**Picking from crystals of space group P-3m1 a crystal with the right effective electron mass**

To find a crystal with an effective electron mass of 0.464 mₑ (within 0.030 mₑ) among 11 crystals of space group P-3m1, I ran PBEsol calculations in Quantum ESPRESSO, one candidate after another. For each candidate, the minimum direct gap is known from earlier work, and I've listed it below.

| candidate | minimum direct gap (eV) |
|---|---|
| K2PtC2 | 0.90 |
| SrCa2F6 | 7.20 |
| Al2InN3 | 2.93 |
| Cs2PtF6 | 2.65 |
| YIn2N3 | 0.99 |
| Sr2CaSe3 | 2.67 |
| BaLi2MgP2O8 | 4.95 |
| MgHfIn2O6 | 1.49 |
| Rb2PtC2 | 1.04 |
| Cs2PtC2 | 1.23 |
| Rb4TiPtCl12 | 1.83 |

Earlier results for crystals of space group P-3m1 show that those with a larger minimum direct gap mostly have a larger effective electron mass, and I used that to guide the choice.

I started with Rb2PtC2, which came out at 0.271 mₑ. Being below the target, this pointed towards a larger minimum direct gap, so I took MgHfIn2O6 next, with a minimum direct gap of 1.49 eV, and got 0.301 mₑ. Since the result is below the target, I picked Rb4TiPtCl12, whose minimum direct gap is larger, at 1.83 eV. It came out at 1.101 mₑ. I've come to the end of the search without finding a match. Going by the results so far and the rule we've been searching by, the crystal we want should have a minimum direct gap between 1.49 eV and 1.83 eV, but none of the candidates I haven't yet tried falls in that range. Over three runs in all, the nearest I got was MgHfIn2O6, at 0.301 mₑ.